Tuning the lattice parameter b of GaIn3P4 (Pmmm) through the pressure

To find the pressure at which GaIn3P4 (Pmmm) attains a lattice parameter b of 3.767 Å, within 0.003 Å, we performed a series of PBEsol calculations with VASP. Since runs are possible only at 0, 1.5, 3 and 4.5 GPa, the answer is restricted to these values.

The first calculation, at 0 GPa, gives 3.806 Å. It is known that pressure usually shortens the lattice parameters. As the current result was too high, this pointed to 3 GPa as the next setting, and the run there gave 3.768 Å. The result is thus within the tolerance, and the search concluded after two runs in total.